**Finding the pressure that gives ZrRu (CsCl type) a target density**

The aim of this search is to find the pressure at which the density of ZrRu (CsCl type) reaches 9.9 g/cm³, within 0.1 g/cm³. Each run is a revPBE calculation in SIESTA. Runs are available only at the following settings: 0, 5, 10 and 20 GPa.

The first run, at 0 GPa, gives 9.0 g/cm³. Because pressure raises the density, and the value so far is too low, the workflow moves to 10 GPa. This run gives 9.5 g/cm³.

A linear estimate from the last two results places the target near 18.0 GPa. The next run is therefore at 20 GPa, the closest setting available, and it gives 9.9 g/cm³. This value matches 9.9 g/cm³ within the tolerance, which ends the search.